Adjustment of the share of Al replaced by Ga to reach a chosen volume per atom for AlAs (rock salt)

This workflow searches for the share of Al replaced by Ga that brings the volume per atom of AlAs (rock salt) to 18.72 Å³ (tolerance 0.05 Å³). Each run is a PBE calculation in VASP. The workflow supports runs at the following settings only: 0, 25, 50, 75 and 100 %.

At 100 %, the initial run yields 19.62 Å³. The first run used a setting at the end of the available range, and its result was too high. Only settings on one side therefore remain, and the next to try is 75 %, which gives 19.38 Å³.

A straight line through the last two runs reaches the target at about 6 %. The nearest available setting is 0 %, which gives 18.69 Å³. With this value inside the tolerance, the workflow finishes.